Which of 10 crystals that contain oxygen has a band gap of 4.6 eV, within 0.2 eV? We calculate the band gap one candidate at a time with PBE in Quantum ESPRESSO 7.5.

Previous calculations supply the formation energy for all candidates. We list them here.

```
candidate   structure  formation energy (eV/atom)
Ba2SrHf3O9      P-3m1                     −3.3510
BaSr2Ta3O9     P4/mmm                     −2.8484
Ba2NbSnO6        Pmm2                     −2.4668
Hf2SiGeO8          Cm                     −2.7048
RbO3           I4/mcm                     −0.5581
CaSc2HfO6          R3                     −3.4312
MnCrSO             Pm                     −0.9015
MgTiB2O6          R-3                     −2.6660
Sr2TaInO6       Fm-3m                     −2.6220
La3ReO8          Cmcm                     −2.8178
```

The choice of candidates follows earlier results for crystals that contain oxygen, in which those with a higher formation energy mostly show a smaller band gap. We start with La3ReO8, which gives 2.0 eV. The value falls short, and CaSc2HfO6 (formation energy −3.4312 eV/atom, which is lower) comes next, giving 4.5 eV. This crystal matches the target of 4.6 eV, and the search ends.